## The volume per atom of Th (fcc) as a function of share of Th replaced by Sc, and where it hits the target

We look for the share of Th replaced by Sc that brings the volume per atom of Th (fcc) to 25.5 Å³, within 0.3 Å³, calculating each setting with PBEsol in the unnamed code. Only the settings 0, 25, 50 and 75 % are available, so the search is limited to these values.

We start at 0 % and get 30.5 Å³. The value from the first run, made at the extreme setting, is too high. With only one direction left, we take 50 % next. The result is 27.2 Å³.

The linear estimate from the last two runs puts the target near 76 %. We run at 75 %, the closest setting available, and get 25.3 Å³. That result is close enough to the target of 25.5 Å³, and we stop after three runs.